## Finding the biaxial strain in the (0001) plane that gives AuPt (WC type) a chosen volume per atom

We seek the biaxial strain in the (0001) plane at which AuPt (WC type) has a volume per atom of 16.39 Å³, to within 0.02 Å³, and determine it with r2SCAN calculations in the unnamed plane-wave code. We are restricted to the settings 0, +0.75, +1.5 and +2.25 %, since these are the only ones for which calculations can be run.

We begin at +2.25 % and obtain 16.73 Å³. The value so far is too high. Since stretching a crystal usually gives it more volume, the next setting lies on the side that corrects this, and it is +1.5 %. It gives 16.61 Å³. A straight line through the last two runs reaches the target at about +0.13 %. The nearest setting available is 0 %, which gives 16.40 Å³. With this result inside the tolerance, the search is complete. It took three runs.